At which thickness of a film with (11-20) faces does the mean nearest-neighbour distance of In2CO (R3m) reach 2.149 Å, within 0.002 Å? Calculations with SevenNet-l3i5 in SevenNet answer this. Only 3.7, 5.5, 7.4 and 9.2 Å are possible as settings for the runs.

At 7.4 Å, the first value is 2.138 Å. The value lies below the target. Since the direction is not yet known, a second run follows at 9.2 Å. It gives 2.148 Å. That meets the target within the tolerance, so the search finishes with two runs.